A search among crystals that contain gallium for a crystal with a given Young's modulus

This search looks among 12 crystals that contain gallium for one whose Young's modulus is 97.3 GPa within 3.0 GPa, calculating candidates one by one with PET-OMat-S+D3(BJ) in UPET.

Values of the volume per atom from earlier calculations are available for all candidates and appear in the table that follows.

| candidate | structure | volume per atom (Å³) |
|---|---|---|
| GaInCu2O4 | R-3m | 12.50 |
| ScGaCl6 | R3 | 24.55 |
| Sc2GaIn2N5 | R3m | 11.48 |
| GaAlSb2 | Cm | 28.99 |
| AlGa2BAs4 | Pm | 20.37 |
| GaIn3Se2S2 | Pm | 26.48 |
| Ga3In2P5 | R3m | 22.30 |
| AlGaSbP | Pmm2 | 24.31 |
| YScGa2N4 | I-4 | 13.65 |
| Ga4In3P7 | R3m | 22.45 |
| Ga8TeSe7 | P3m1 | 25.18 |
| LiGa2AgS4 | I-42m | 20.18 |

Since earlier results for crystals that contain gallium show a larger volume per atom mostly accompanying a lower Young's modulus, the search among them relied on this tendency.

1. We begin with AlGaSbP, which gives 91.6 GPa.
2. This is too low, so a crystal with a smaller volume per atom comes next: Ga4In3P7, whose volume per atom is 22.45 Å³. It gives 96.4 GPa.

This crystal therefore meets the target of 97.3 GPa, which completes the search after two runs.